Let's find the pressure at which the mean nearest-neighbour distance of Fe13Sn3 (Pm-3m) hits 2.5036 Å, within 0.0020 Å. We use MACE with MACE-MPA-0 for each run. The settings we can run are 0, 2.5, 5 and 10 GPa, and those are the only ones available to us.

A first run at 0 GPa gives 2.5257 Å. The value so far is too high. We know that pressure usually brings the atoms closer together, so the next setting should be on the side this points to. That is 5 GPa, and it gives 2.5027 Å. That is within the tolerance, and the search stops after two runs.